Finding the pressure at which Ru3Mo2 (P-3m1) reaches a chosen lattice parameter a

The aim here is to find the pressure at which the lattice parameter a of Ru3Mo2 (P-3m1) reaches 2.6891 Å, within 0.0010 Å. This is done with calculations using PBEsol in VASP 6.6.1. Calculations can only be carried out at the following settings: 0, 2.5, 5 and 10 GPa.

A first run is made at 0 GPa, and it gives 2.7155 Å.

At this stage the value is too high. Since pressure usually shortens the lattice parameters, the search moved to 5 GPa, and the calculation there gave 2.7016 Å.

A straight line through the last two runs reaches the target at about 9.5 GPa. The nearest setting available is 10 GPa, which gives 2.6885 Å.

This is within the tolerance of the target, so the search ends here.